Using PBEsol in VASP 6.6.1, we determined the biaxial strain in the (110) plane required for the volume per atom of Na3CuO3 (P4_2/mnm) to equal 13.078 Å³ within 0.030 Å³. Runs are available at -1.5, -0.75, 0, +0.75 and +1.5 % and at no other settings.

The search started at 0 %, where the value obtained was 13.304 Å³. It is known that stretching a crystal usually gives it more volume. With the current value too high, the search moved to -1.5 %, where the result was 13.019 Å³. The results at -1.5 % and 0 % bracket the target. A run at the intermediate setting -0.75 % yielded 13.161 Å³. No setting met the tolerance. The target of 13.078 Å³ lies between the results for -1.5 % and -0.75 %, which are neighbouring settings, but neither result is close enough. The nearer of the two is -1.5 %, with 13.019 Å³, and linear interpolation between them places the target at about -1.19 %.